For CoCu (WC type), the biaxial strain in the (11-20) plane is to be found at which the volume per atom equals 10.661 Å³ within 0.010 Å³. Runs are made with PBEsol in VASP. Calculations are available only at the settings -2.4, -1.6, -0.8 and 0 %.

A first calculation is made at -1.6 %, with the result 10.743 Å³. A value that is too high has been obtained up to this point. Given that stretching a crystal usually gives it more volume, the next run is made at -2.4 %. The result is 10.668 Å³. Agreement with the target within the tolerance is reached, and the search is closed, two runs having been made.